## Tuning the volume per atom of TaNb2Ru2W (P4mm) by biaxial strain in the (110) plane

Task: find the biaxial strain in the (110) plane at which TaNb2Ru2W (P4mm) has a volume per atom of 16.69 Å³ (tolerance 0.01 Å³). Calculations are run with SevenNet-l3i5 in SevenNet 0.13.0. Calculations can be carried out at -0.75, 0, +0.75 and +1.5 % and at no other settings.

The first run is made at +0.75 %. Result: 16.59 Å³.

Because stretching a crystal usually gives it more volume, and the value obtained so far is too low, the search was moved to +1.5 %. This run gave 16.69 Å³. The value is within the tolerance, and the search was stopped here, after two runs.